Which of 11 crystals that contain bismuth has an elastic constant C11 of 20.35 GPa, within 4.00 GPa? We calculate the elastic constant C11 for one candidate at a time, with MACE-MPA-0+D3(BJ) in MACE 0.3.16. Earlier calculations give the volume per atom of each candidate. The table below lists them.

\begin{tabular}{lr}
\hline
candidate & volume per atom (Å³) \\
\hline
BiSb5Se6 (P3m1) & 27.192 \\
ScBiSeO2 (I4mm) & 16.450 \\
ScBi3O6 (R3) & 15.240 \\
BiPTe2 (P3m1) & 28.232 \\
YBiS2O (P4/nmm) & 21.088 \\
Bi2Te3 (R-3m) & 33.881 \\
SiBiTe3 (P-31m) & 31.860 \\
Bi2Se3 (R-3m) & 28.286 \\
ZrPbBi2O6 (R3) & 16.008 \\
Ca2ScBiO6 (R-3) & 13.421 \\
BiSbI6 (R3) & 40.830 \\
\hline
\end{tabular}

Earlier results for crystals that contain bismuth show a pattern. Those with a larger volume per atom mostly have a lower elastic constant C11. We use this to choose the next candidate.

The first candidate is ScBiSeO2. Its elastic constant C11 comes out as 164.10 GPa. This lies above the target. So we move to a larger volume per atom. Bi2Te3 has 33.881 Å³ and gives 68.95 GPa. This is too high. So we pick a crystal with a larger volume per atom: BiSbI6, with 40.830 Å³. It gives 20.22 GPa. This is the crystal we want. It took three runs to find it.